The question is which of 11 crystals that contain magnesium has an effective hole mass of 0.267 mₑ, within 0.050 mₑ. We calculate the effective hole mass with PBEsol in FLEUR MaX-R8.1, one candidate at a time. Before these calculations, the crystal structures had already been relaxed with PBE.

We can start from what earlier calculations tell us, namely the minimum direct gap of each candidate:

```
candidate                  minimum direct gap (eV)
MgZnO2 (R-3m)                                2.664
MgPbSeS (R3m)                                1.045
Mg4CdO5 (Immm)                               2.597
MgIn2O4 (spinel)                             1.745
MgPb2Br6 (P-3m1)                             2.788
SrMg2Bi2 (P-3m1)                             0.364
MgTlH3 (cubic perovskite)                    2.926
Mg4ZrN4 (P-43m)                              2.725
SrMgZnN2 (P2/c)                              1.003
MgTe (wurtzite)                              2.256
MgHgS2 (P3m1)                                0.658
```

The choice is guided by earlier results for crystals that contain magnesium, in which a larger minimum direct gap mostly came with a larger effective hole mass.

1. For the first run we take SrMgZnN2 and get 0.349 mₑ.
2. The result is above the target, so we pick a crystal with a smaller minimum direct gap, namely MgHgS2 at 0.658 eV, and get 0.295 mₑ.

This result falls within the tolerance, which makes this crystal the one being looked for.